Among 11 films that contain indium, one with an ionisation energy of 5.48 eV is sought, within 0.03 eV. The ionisation energy comes from PBE+D3(BJ) runs in SIESTA 5.4.2, one candidate after the other. Atomic positions and cells were first relaxed with PBE.

Each candidate's band gap is already known from earlier calculations, as listed below.

```
candidate           crystal structure    film  band gap (eV)
Ga2InN3(010)                       Cm  10.0 Å           0.88
InCuSe2(110)                    I-42d   6.2 Å           0.88
GaIn2Sb2As(010)                    Cm   6.7 Å           0.41
LiInTe2(11-20)                   P3m1   9.2 Å           1.11
InAs(110)                 zinc blende  13.1 Å           0.58
In5As2P3(010)                      Cm   8.6 Å           1.18
Ga4InSb5(11-20)                   R3m   8.9 Å           0.65
In4SbAs3(11-20)                  P3m1   6.7 Å           0.94
GaInS3(010)                        Cm   3.8 Å           2.37
GaInAs2(11-20)                    R3m  10.6 Å           0.82
Ga2In3As3P2(11-20)                R3m   8.4 Å           1.22
```

The choice is guided by earlier results for films that contain indium: where the band gap is larger, the ionisation energy is mostly higher as well. The search starts with In4SbAs3(11-20), which gives 4.95 eV. Below the target. Ga2In3As3P2(11-20) has a larger band gap, 1.22 eV, and gives 5.02 eV. That is too low, so the next candidate has a larger band gap: GaInS3(010), at 2.37 eV. It gives 5.94 eV. The search stops here. Judging by the results and the rule that guided the search, a crystal with 5.48 eV should have a band gap from 1.22 eV to 2.37 eV. No candidate still untried has a band gap in that window. The closest was GaInS3(010), with 5.94 eV.